### Share of Se replaced by Te as a means of setting the lattice parameter c of Zn3HgSe4 (Cm)

For Zn3HgSe4 (Cm), we seek the share of Se replaced by Te that yields a lattice parameter c of 7.351 Å to within 0.030 Å, by means of PET-MAD-S 1.6 calculations in UPET. The search is restricted to the discrete settings 0, 25, 50, 75 and 100 %.

Starting at 100 %, we obtain 7.610 Å. The starting setting lay at the end of the available range and produced a value that was too high. Only settings on one side are thus admissible, and 50 %, tested next, gives 7.360 Å. As this matches 7.351 Å within the tolerance, the procedure is complete after two runs.